## Biaxial strain in the (0001) plane that gives ScGaO3 (P6_3/mmc) the wanted mean nearest-neighbour distance

The goal is a mean nearest-neighbour distance of 1.982 Å for ScGaO3 (P6_3/mmc), within 0.001 Å. The setting varied is the biaxial strain in the (0001) plane. Calculations use PBEsol in SIESTA 5.4.2. Calculations are restricted to the settings -1, 0, +1 and +2 %.

A first calculation is made at 0 %. It returns 1.974 Å.

The value so far is too low. Since stretching a crystal usually moves its atoms apart, the next setting is taken from the side this points to. That setting is +2 %. It gives 1.982 Å.

The run at +2 % gives 1.982 Å. This meets the target of 1.982 Å. The search took two runs.